# Search among crystals that contain carbon for a target Debye temperature

Target: a Debye temperature of 530 K, within 10 K. Candidates: 11 crystals that contain carbon. Each is calculated in turn with PET-MAD-S 1.6 in UPET 0.3.1. For every candidate, the mean atomic mass is already known. It is listed below.

| candidate | structure | mean atomic mass (u) |
|---|---|---|
| Zr2Hf2CN2 | P2 | 82.78 |
| Ge4C | I-4m2 | 60.51 |
| Si6Ge2Sn3C | P3 | 56.83 |
| Ta3NbC4 | I4/mmm | 85.47 |
| Nb6CN2 | P312 | 66.38 |
| Zr4TiC5 | C2/m | 47.28 |
| Ti3Al2WC2 | P3m1 | 50.68 |
| NbVBC | P3m1 | 41.67 |
| TaNbC | P31m | 95.29 |
| TiNbCN | C2/m | 41.70 |
| Ta3VC4 | Pm-3m | 80.23 |

For crystals that contain carbon, earlier results indicate that the Debye temperature is mostly lower where the mean atomic mass is higher. The search uses this to decide which candidate to try. The search starts with NbVBC. The result is 777 K. That is too high. So the next candidate has a higher mean atomic mass: Zr2Hf2CN2, with 82.78 u. It gives 510 K. A straight line through the last two points meets the target near a mean atomic mass of 79.70 u. Among those left, Ta3VC4 is nearest with 80.23 u. Its result is 525 K. This is the one that was looked for, with the target of 530 K met.